### Target ionisation energy in films with (010) faces

The target is an ionisation energy of 4.45 eV, within 0.10 eV. The candidates are 13 films with (010) faces. They are calculated one after the other with PBE in VASP. Earlier calculations give the mean nearest-neighbour distance for each candidate. The values are listed below.

```json
[
  {"candidate": "Al4AsP3(010)", "crystal structure": "Cm", "film": "7.9 Å", "mean nearest-neighbour distance (Å)": 2.361},
  {"candidate": "MgZn2CdO4(010)", "crystal structure": "Cm", "film": "5.1 Å", "mean nearest-neighbour distance (Å)": 1.954},
  {"candidate": "La2LuYO6(010)", "crystal structure": "Cm", "film": "3.8 Å", "mean nearest-neighbour distance (Å)": 2.174},
  {"candidate": "Mg2ZnO3(010)", "crystal structure": "Immm", "film": "8.5 Å", "mean nearest-neighbour distance (Å)": 2.118},
  {"candidate": "La4S5O(010)", "crystal structure": "Cm", "film": "4.3 Å", "mean nearest-neighbour distance (Å)": 2.574},
  {"candidate": "GeSnO4(010)", "crystal structure": "P2_1/c", "film": "5.0 Å", "mean nearest-neighbour distance (Å)": 1.860},
  {"candidate": "MgZnF4(010)", "crystal structure": "Cmmm", "film": "13.5 Å", "mean nearest-neighbour distance (Å)": 1.995},
  {"candidate": "Ga4As3P(010)", "crystal structure": "Cm", "film": "10.1 Å", "mean nearest-neighbour distance (Å)": 2.421},
  {"candidate": "ZnCd2Te2S(010)", "crystal structure": "Cm", "film": "6.6 Å", "mean nearest-neighbour distance (Å)": 2.513},
  {"candidate": "BiSb3Te3Se3(010)", "crystal structure": "Cm", "film": "8.3 Å", "mean nearest-neighbour distance (Å)": 2.706},
  {"candidate": "ZrHf3O8(010)", "crystal structure": "Immm", "film": "10.3 Å", "mean nearest-neighbour distance (Å)": 2.026},
  {"candidate": "Nb2AsP(010)", "crystal structure": "Imm2", "film": "3.4 Å", "mean nearest-neighbour distance (Å)": 2.450},
  {"candidate": "Ga4InSb2As3(010)", "crystal structure": "Imm2", "film": "8.5 Å", "mean nearest-neighbour distance (Å)": 2.553}
]
```

Earlier results for films with (010) faces show that a larger mean nearest-neighbour distance mostly goes with a lower ionisation energy. This guides the choice among these candidates.

We start with Ga4As3P(010), which gives 5.00 eV.

This is too high. The next candidate should have a larger mean nearest-neighbour distance. Ga4InSb2As3(010), at 2.553 Å, gives 4.50 eV.

Its result lies within the tolerance of the target value, 4.45 eV. This crystal is the one sought.